# Finding the number of layers at which GeSe (Pnma) reaches a target electron affinity

This search varies the number of layers for GeSe (Pnma) until its electron affinity comes within 0.020 eV of 3.868 eV. Each run uses rVV10 in VASP 6.6.1. Runs are possible only at 1, 2, 3 and 4 layers.

The first run, at 3 layers, gives 3.822 eV. The result falls short of the target. With one run the direction is unknown, so the next run uses 4 layers, which gives 3.864 eV. This lies within the tolerance, so the search ends after two runs.